The question is at which share of In replaced by Y the density of ScAlInN3 (P3m1) reaches 5.62 g/cm³, within 0.05 g/cm³. Calculations with PBEsol in VASP answer it. The available settings are limited to 0, 33.3, 66.7 and 100 %.

We begin with a run at 0 %. This gives 5.91 g/cm³. With the starting setting at the edge of what is available and its result above the target, the search can only proceed in one direction. It moves to 33.3 %, where the calculation returns 5.60 g/cm³. The result lies within the tolerance. The search took two runs in total. If we interpolate between the runs, exactly 5.62 g/cm³ corresponds to about 31.2 %.